We ask at which biaxial strain in the (001) plane the mean nearest-neighbour distance of Ni2SiGe (P2_1/m) reaches 2.3011 Å, within 0.0010 Å, and answer with r2SCAN calculations in VASP 6.6.1. The answer has to come from a fixed set of settings, because runs are possible only at -2, -1, 0, +1 and +2 %.

The first run, at 0 %, gives 2.2919 Å. So far the result is too low. We know that stretching a crystal usually moves its atoms apart. This points us to +1 %, and the run there gives 2.2982 Å.

That brings us closer without reaching the target. We go further, to +2 %, which gives 2.3047 Å. The search ends without a match. Between the neighbouring settings +1 % and +2 % the result crosses 2.3011 Å, yet both miss the tolerance. +1 % gives the nearest value, 2.2982 Å, and the crossing lies at about +1.4 % by linear interpolation.